### Tuning the band gap of SiGe (zinc blende) through the thickness of a hydrogen-capped film with (110) faces

The goal is to find the thickness of a hydrogen-capped film with (110) faces at which the band gap of SiGe (zinc blende) comes to 2.91 eV, give or take 0.08 eV. The tool for this is HSE06@PBE, run in GPAW. The atomic positions and cells come from an earlier relaxation with PBE. Runs were possible at a fixed set of values, namely 4, 9.9, 15.9 and 21.8 Å.

A first run at 21.8 Å returns 1.40 eV. The first run sat at one end of the range of settings, and its result came out too low. That leaves settings on one side only. The next run, at 9.9 Å, gives 1.77 eV. The value moved toward the target but did not reach it. The next run, at 4 Å, goes further. It gives 2.91 eV. This meets the target closely enough, and the search ends.